The goal is a band gap of 0.58 eV for BaTe (rock salt), with a tolerance of 0.03 eV, and the setting we vary is the thickness of a film with (110) faces. Each run is a PBEsol calculation in PySCF. Before these calculations, the crystal structures had already been relaxed with PBE. The set of possible runs is limited to 7.5, 12.5, 17.5 and 22.6 Å.

Our first setting is 17.5 Å, and it gives 1.21 eV. That's over the target, and a single run doesn't show the direction. So we try 12.5 Å, and that gives 1.06 eV. We're closer but still short of the target, so we go on to 7.5 Å. That gives 0.59 eV. This result is within the tolerance, which ends the search.